The aim is the number of layers that brings the ionisation energy of MgCl2 (R-3m) to 8.495 eV, within 0.009 eV. Calculations with r2SCAN+D4 in VASP 6.6.1 answer this. The structures had been relaxed with PBE+D3(BJ) before these calculations. Runs exist for 1, 2, 3 and 4 layers and for no other setting.

A first run at 2 layers gives 8.591 eV. This exceeds the target, and a single point does not show which way to move. A run at 1 layer gives 8.625 eV. The step was in the wrong direction. A run at 3 layers, on the opposite side, gives 8.492 eV. The result matches the target of 8.495 eV within tolerance, and no further runs are needed.

For reference, the complete sequence of runs is tabulated below.

```
layers	ionisation energy (eV)
2	8.591
1	8.625
3	8.492
```